## Finding a crystal with the right volume per atom among crystals of three elements

The task is to pick, from 13 crystals of three elements, the one whose volume per atom is 19.937 Å³ within 0.500 Å³. We work through the candidates one by one, using SevenNet-0 in SevenNet 0.13.0. We already have the mean atomic mass for all the candidates, as listed here.

```
candidate	mean atomic mass (u)
BaTiO3 (R3m)	46.64
Zr3HfMn8 (P3m1)	74.31
LaAgO2 (R-3m)	69.69
Si6GeC5 (P3m1)	25.10
Al6CoNi2 (I4/mmm)	37.58
HfVW (Imma)	137.76
VWO5 (Amm2)	44.97
Ag3Br2F (P-3m1)	83.74
Ti3VO8 (C222)	26.88
Zn2TeSe (P-4m2)	84.33
MgGeN2 (I-42d)	31.24
ZnSiO3 (C2/m)	28.29
HfTiO4 (R-3m)	48.39
```

Among crystals of three elements, earlier results show that the volume per atom is mostly larger when the mean atomic mass is higher. This guides our choice of candidate.

Starting with BaTiO3, we get a volume per atom of 13.542 Å³.

Since the value falls short, we look for a higher mean atomic mass. Zn2TeSe has 84.33 u, and its result is 26.550 Å³.

A linear estimate from the last two results suggests a mean atomic mass of about 65.17 u. Among the crystals still left, LaAgO2 is nearest, at 69.69 u. Its result is 19.813 Å³.

This crystal matches the target closely enough, and the search is complete.